Target: an effective hole mass of 1.29 mₑ, within 0.05 mₑ, among 12 crystals of space group P-4m2. Candidates are computed one by one using PBE in FLEUR MaX-R8.1. Prior to these runs, each structure was relaxed with PBEsol.

The band gap of each candidate is known from earlier calculations and listed below.

```
candidate  band gap (eV)
YTaO4                2.4
NaCdCuTe2            0.4
KTiCuN2              1.1
Be2TeSe              1.8
TiSiC2               0.4
ZnHgS2               0.6
B2PN                 0.4
ScAlN2               2.2
GaInP2               1.0
InBN2                0.8
LuNbO4               1.4
GaAlN2               2.9
```

For crystals of space group P-4m2, earlier results mostly pair a larger band gap with a larger effective hole mass, and this guides the search.

The first candidate is ScAlN2, with an effective hole mass of 1.89 mₑ.

Since the value is too high, we pick LuNbO4 with its smaller band gap (1.4 eV) and obtain 1.48 mₑ.

A linear estimate from the last two results points to a band gap near 1.0 eV, so we take GaInP2 (1.0 eV), the nearest remaining, and get 0.17 mₑ.

From a straight line through the last two points, the band gap should be near 1.3 eV. We choose KTiCuN2, with 1.1 eV, and obtain 1.47 mₑ.

After four runs, the search stops without a find. Going by the results and the search rule, the band gap should be between 1.0 eV and 1.1 eV, and none of the remaining candidates has a value in that range. The closest was KTiCuN2, with 1.47 mₑ.